### A screen of crystals of space group R3 by density of states near the Fermi level

Our aim was to find a candidate among 10 crystals of space group R3 with a density of states near the Fermi level within 0.01 states/eV per atom of 0.36 states/eV per atom. The calculations were done one crystal at a time in FLEUR with PBE.

The table below lists the mean atomic mass of each candidate, which we already know.

```
candidate	mean atomic mass (u)
TaNbMoP3	77
Ni3RuSi4	49
Ni3RuSn4	94
Co3PdSi3Ge	55
Ti2RuBiO6	50
TaWMoP3	92
Co3NiSi4	43
Co3RuSi3Ge	54
Nb3AlPtMo3	99
TiAl3O6	22
```

For crystals of space group R3, a higher mean atomic mass usually goes along with a higher density of states near the Fermi level, based on earlier results. This helped us choose the next candidate. The first candidate is Ni3RuSn4, and its density of states near the Fermi level comes out as 0.50 states/eV per atom. The result is too high. TaWMoP3, with a mean atomic mass of 92 u, is a candidate with a lower mean atomic mass, and it gives 0.50 states/eV per atom. The value is above the target, so we picked TaNbMoP3, which has a lower mean atomic mass (77 u). Its result is 0.42 states/eV per atom. This is higher than we want, so we went to Co3PdSi3Ge, whose mean atomic mass of 55 u is lower. We get 0.44 states/eV per atom. The result for Co3PdSi3Ge is further from the target than before, which the rule of thumb did not predict. The mean atomic mass is only part of the story, and the search goes on. To bring the value down, we choose a crystal with a lower mean atomic mass, namely Ni3RuSi4 (49 u). The result is 0.35 states/eV per atom. So this is the crystal we were looking for.